Adjusting the band gap of ZrHfO4 (P-4m2) by biaxial strain in the (001) plane

We want to find the biaxial strain in the (001) plane at which the band gap of ZrHfO4 (P-4m2) comes to 4.365 eV, to within 0.010 eV, and use PBE calculations in CP2K for this purpose. We cannot choose the setting freely, because runs are possible only at -2.25, -1.5, -0.75 and 0 %.

The first run, at −1.5 %, gives 4.455 eV. This value lies above the target. One run alone does not tell us in which direction to go, so we try 0 % next and obtain 4.336 eV. With the target between the values at −1.5 % and 0 %, the next setting is −0.75 %, between the two, and the result is 4.398 eV. No setting meets the tolerance. The target of 4.365 eV falls between the results for the neighbouring settings −0.75 % and 0 %, and there is no setting between these two to try. Of the two, 0 % comes closer, giving 4.336 eV. Interpolating linearly, we would expect the target near −0.35 %.